Sought here is the biaxial strain in its plane that gives CdH2O2 (single layer) an ionisation energy of 5.62 eV within 0.01 eV. The values come from HSE06@PBE in GPAW 26.7.0. All crystal structures had been relaxed with PBEsol before these calculations. Sampling is restricted to -2, -1, 0, +1 and +2 %, with nothing in between.

With +1 % as the starting point, the value is 5.75 eV.
Since the value is too high and a single run cannot tell the direction, −1 % is tried next, giving 5.64 eV.
Moving further in the same direction, a run at −2 % yields 5.58 eV.
Neither −2 % nor −1 % hits the target of 5.62 eV within the tolerance, although the two neighbouring settings bracket it. With 5.64 eV, −1 % comes closest. On a straight line between their results, the target falls at about −1.3 %.

For reference, every run from the steps above is collected here, in order.

```
strain (%)  ionisation energy (eV)
1                             5.75
−1                            5.64
−2                            5.58
```